The goal is a minimum direct gap of 5.4 eV, to within 0.2 eV, among 11 crystals that contain silicon. Candidates are calculated one after another with PBE in VASP 6.6.1. Earlier calculations give the following mean nearest-neighbour distances for the candidates.

| candidate | mean nearest-neighbour distance (Å) |
|---|---|
| ZrTiSi2O8 (I-4m2) | 1.71 |
| SiO2 (I4/mmm) | 1.62 |
| Si11Ge5 (Pm) | 2.38 |
| Si5GeSnC5 (P3) | 1.97 |
| Si5Ge7 (P3) | 2.41 |
| Si7Sn (Pmm2) | 2.39 |
| K2HgSiSe4 (I-4) | 2.64 |
| SiPbC2 (I-42d) | 2.01 |
| Sc2ZrSiO7 (Cm) | 1.84 |
| SiGeCO6 (P2) | 1.50 |
| SiGeSn2O8 (Immm) | 1.88 |

Among crystals that contain silicon, a larger mean nearest-neighbour distance has mostly gone with a smaller minimum direct gap in earlier results, and the search uses this.

Starting with K2HgSiSe4, the minimum direct gap comes out at 1.5 eV. The value falls short of the target, so the next candidate has a smaller mean nearest-neighbour distance. Sc2ZrSiO7, at 1.84 Å, gives 4.5 eV. A straight line through the last two results puts the target at a mean nearest-neighbour distance of about 1.60 Å. Nearest among the rest is SiO2 (1.62 Å), which gives 5.4 eV. This is the crystal that was looked for. Total: three runs.